The question for ZrTi2VSi4 (Pmm2) is at which pressure its volume per atom reaches 13.3 Å³, within 0.1 Å³. We answer it with PBEsol calculations in the unnamed plane-wave code. Only the settings 0, 4, 8 and 16 GPa are available for runs.

The search begins at 0 GPa, with a result of 15.0 Å³. Our current value was too high. Physics helps here: pressure lowers the volume per atom. That fixes the side of the next setting, 8 GPa, and the run there gave 14.2 Å³. From a linear estimate through the last two points, the target lies near 17.0 GPa. We ran the closest available setting, 16 GPa, and obtained 13.3 Å³. That result falls inside the tolerance, and the search ends after three runs.